The task is to find which of 9 crystals of space group P-3m1 has a band gap of 1.269 eV, within 0.030 eV. Single-candidate runs with r2SCAN in GPAW are used. The calculations used structures previously relaxed with r2SCAN+D3(BJ).

The mean atomic mass of each candidate is already known:

\begin{tabular}{lr}
\hline
candidate & mean atomic mass (u) \\
\hline
CdH2O2 & 29.28 \\
ZrSnSe4 & 87.64 \\
ZrSnS4 & 56.36 \\
ZrSnTe4 & 120.06 \\
WMoSe2S2 & 83.64 \\
In2TeSe & 109.05 \\
ZrHf3S8 & 73.60 \\
HfSnS4 & 70.91 \\
ZrPt3S8 & 77.75 \\
\hline
\end{tabular}

Trend for crystals of space group P-3m1 from earlier results: higher mean atomic mass, mostly smaller band gap. The search follows this trend.

Starting with WMoSe2S2 gives 0.545 eV.

Too low. Moving to a lower mean atomic mass, HfSnS4 (70.91 u) is calculated next and gives 1.387 eV.

From the last two results, a linear estimate places the target at a mean atomic mass of about 72.69 u. The candidate nearest to this is ZrHf3S8, with a mean atomic mass of 73.60 u. It gives 1.277 eV.

This crystal satisfies the tolerance for the target value 1.269 eV, which ends the search after three runs.